## A crystal among crystals of four elements with the target band gap

To find which of 9 crystals of four elements has a band gap within 0.10 eV of 1.66 eV, I calculated the candidates in turn with rSCAN, using GPAW.

Here is the formation energy for each candidate, taken from earlier calculations:

```
candidate          formation energy (eV/atom)
Ba2MgTeO6 (Fm-3m)                       -2.54
AlBPN (P3m1)                            -0.88
AlGaSbAs (P3m1)                         -0.34
Al2GaInN4 (P3m1)                        -0.91
Ga4TeSeS2 (Pm)                          -0.58
LaScTa2O8 (I-4)                         -3.41
ScAl2GaN4 (P3m1)                        -1.38
Li6AsClO5 (F-43m)                       -2.01
ZrAl2PbO6 (I-42m)                       -2.81
```

For crystals of four elements, previous results suggest that a higher formation energy tends to mean a smaller band gap, and I picked candidates accordingly.

I began with Li6AsClO5 and found a band gap of 4.59 eV. The result exceeded the target, and a candidate with a higher formation energy was chosen, AlGaSbAs at -0.34 eV/atom. This gave 0.00 eV. The last two points, on a straight line, suggest a formation energy of about -0.94 eV/atom. Among those left, Al2GaInN4 is nearest with -0.91 eV/atom. It came out at 1.72 eV. So this one fits, and I did not need to look further.